For YBi (rock salt), the share of Bi replaced by Sb is sought at which the longitudinal speed of sound equals 4.286 km/s, within 0.040 km/s. Calculations with PBE, carried out in the unnamed code, provide the answer. Calculations can be performed only at the following settings: 0, 25, 50, 75 and 100 %.

A first calculation at 75 % yields 4.068 km/s. The value falls short of the target. One run alone does not indicate the direction of change, so a further run follows at 25 %, giving 3.679 km/s. Since the result departed further from the target, the setting is moved the other way, to 100 %, which yields 4.302 km/s. This result agrees with the target of 4.286 km/s within the tolerance, and the search ends after three runs. An interpolation between the runs places the exact value of 4.286 km/s at approximately 98.3 %.